## Share of B replaced by Al needed for a chosen lattice parameter c in BN (P-6m2)

At which share of B replaced by Al does the lattice parameter c of BN (P-6m2) reach 6.27 Å, within 0.03 Å? We answer this with rVV10 calculations in the unnamed plane-wave code. The search is limited to 0, 16.7, 50, 83.3 and 100 %. Runs at other settings are not possible.

At 50 %, the first run gives 6.40 Å. Above target. With only one run the direction is unclear, so we test 83.3 %, which gives 6.28 Å. That matches 6.27 Å within the tolerance, and the search is done.